Screening crystals that contain phosphorus for a chosen shear modulus

Out of 10 crystals that contain phosphorus, we wanted the one whose shear modulus is 24.9 GPa, give or take 1.0 GPa. Each candidate was calculated in turn with SevenNet-l3i5, using SevenNet.

We already have the volume per atom of each candidate from previous calculations. They are:

```
candidate           volume per atom (Å³)
PtP2 (C2/c)                         17.5
Ta2VWP4 (P3m1)                      15.1
AlIn3Bi2P2 (R3m)                    31.2
Al2In4As3P3 (P3m1)                  26.0
InP (wurtzite)                      26.5
Mg2SnPI3 (P4/mmm)                   29.9
Mo3As2P (R32)                       15.9
Ru2AsP (Pmc2_1)                     14.9
AlGa2As2P (Cm)                      22.6
Ga5InSb3AsP2 (Cm)                   26.3
```

Among crystals that contain phosphorus, a larger volume per atom has mostly gone with a lower shear modulus in earlier results. I used that to guide the choice. For the first run I took InP, and the result is 35.4 GPa. The result is above the target. I therefore moved to a crystal with a larger volume per atom, namely Mg2SnPI3 (29.9 Å³), which gives 24.9 GPa. This crystal is the answer, since its result is within the tolerance of the target.